## Tuning the lattice parameter c of Hf2WMo3N6 (P3m1) by varying the pressure

Using UPET with PET-MAD-S 1.6, we search for the pressure at which the lattice parameter c of Hf2WMo3N6 (P3m1) equals 17.074 Å within 0.003 Å. The set of available settings is limited to 0, 2, 4 and 6 GPa.

Starting at 0 GPa, we obtain 17.136 Å. At this stage the value is too high. We know that pressure usually shortens the lattice parameters, so we move to 4 GPa and obtain 17.094 Å. From a straight line through the two most recent points, the target lies near 5.9 GPa. At 6 GPa, the nearest available setting, the result is 17.072 Å. This is within the tolerance, so the search stops here.